The target is a Young's modulus of 336.44 GPa, with a tolerance of 20.00 GPa. There are 13 crystals that contain boron to choose from. Each Young's modulus comes from an r2SCAN calculation in VASP. Each candidate has a known formation energy from previous calculations. The table shows these values.

| candidate | structure | formation energy (eV/atom) |
|---|---|---|
| BN | wurtzite | -1.3398 |
| Zr2AlB6 | R-3m | -0.6682 |
| AlInB2N4 | P-4m2 | -0.6174 |
| B4As3P | P-43m | -0.1931 |
| Ta2WB6 | R-3m | -0.4515 |
| Mg3BN3 | P4/mmm | -1.0379 |
| B4BiP3 | Amm2 | 0.0231 |
| B4PN3 | P-43m | -0.6328 |
| B2AsP | P-4m2 | -0.2849 |
| B4AsP3 | P-43m | -0.3851 |
| InB3N4 | P-43m | -0.3048 |
| In2BAsP2 | P3m1 | 0.0391 |
| GaBSb2 | P-4m2 | 0.2004 |

Among crystals that contain boron, a higher formation energy usually goes with a lower Young's modulus. The search uses this to pick the next candidate.

1. Candidate one is InB3N4. Its calculated Young's modulus is 375.92 GPa.
2. The value exceeds the target. The search moves to a higher formation energy. B2AsP has -0.2849 eV/atom and gives 348.17 GPa.

This crystal reaches 336.44 GPa within the tolerance. The search stops here.